Tuning the mean nearest-neighbour distance of CuBSe2 (I-42d) by adjusting the biaxial strain in the (001) plane

The question here is at which biaxial strain in the (001) plane the mean nearest-neighbour distance of CuBSe2 (I-42d) reaches 2.1341 Å, within 0.0010 Å. We answer it with PET-MAD-S 1.6+D3(BJ) calculations in UPET. The calculations are restricted to the following settings: -4.5, -3, -1.5 and 0 %.

Starting at 0 %, we obtain 2.1517 Å.

Because stretching a crystal usually moves its atoms apart, a result that is too high tells us which side of the range to try next. We therefore choose -1.5 % and obtain 2.1423 Å.

Drawing a straight line through the two most recent points gives roughly -2.8 % for the target. The closest setting we can use is -3 %, and it yields 2.1334 Å.

This is within the tolerance of the target, so the search ends here.